## Selecting among crystals that contain lutetium by band gap

The aim is to identify one of 11 crystals that contain lutetium with a band gap of 1.05 eV, accurate to 0.20 eV, and r2SCAN calculations in VASP are carried out candidate by candidate. The structures had been optimised beforehand with PBE, a different method from that of the present calculations.

The table below gives the mean atomic mass of each candidate, which is known beforehand.

| candidate | structure | mean atomic mass (u) |
|---|---|---|
| LuTlTe2 | R-3m | 158.6 |
| LaLuO3 | P3m1 | 72.4 |
| LuPtBi | half-Heusler | 193.0 |
| LuScAl2O6 | I-42m | 37.0 |
| La2LuY3O9 | Cm | 57.6 |
| LuGaO3 | R-3 | 58.5 |
| LuB3O6 | C2 | 30.3 |
| LuAlSi2O7 | C2/m | 33.6 |
| LuNi4Sn | F-43m | 88.1 |
| LaLuAl2O6 | Imm2 | 46.4 |
| LuNi2 | cubic Laves | 97.5 |

Earlier results for crystals that contain lutetium show that those with a higher mean atomic mass mostly have a smaller band gap, and this trend guided the choice of candidates.

The search starts with LaLuO3, for which the calculation gives 4.63 eV. The value lies above the target, which points to a candidate whose mean atomic mass is higher. For LuTlTe2, with 158.6 u, the result is 0.98 eV. This value matches the target of 1.05 eV within the tolerance, so this crystal is the one sought.